The aim is to identify, among 9 crystals that contain niobium, a crystal whose elastic constant C11 is 211.3 GPa within 10.0 GPa. Candidates are calculated sequentially with PET-OMat-S, using UPET 0.3.1. The candidates and their mean nearest-neighbour distance, known from earlier calculations, are as follows.

```
candidate,structure,mean nearest-neighbour distance (Å)
Ta2Nb2CrN5,P-6m2,2.1971
Nb2Ge,CdI2 type,2.6675
Nb3Cu,Cu3Au type,2.8791
TiNbRuN3,P3m1,2.0993
NaNbO2,P6_3/mmc,2.2299
TiTaNbCo9,P4mm,2.5429
NbGe3,Pm-3n,2.6587
Nb2PbC,P6_3/mmc,2.4321
ZrNb4VN6,P3m1,2.1868
```

Earlier results show that for crystals that contain niobium the elastic constant C11 is mostly lower when the mean nearest-neighbour distance is larger. The choice of candidates follows this trend.

NaNbO2 is calculated first. Its elastic constant C11 is 343.3 GPa. Since the value exceeds the target, the search moves to a larger mean nearest-neighbour distance and takes TiTaNbCo9 (2.5429 Å). Its result is 291.8 GPa. As the result lies above the target, NbGe3 is chosen next for its larger mean nearest-neighbour distance of 2.6587 Å. It yields 216.2 GPa. The result agrees with the target of 211.3 GPa within the tolerance, and this crystal is therefore the one that was sought.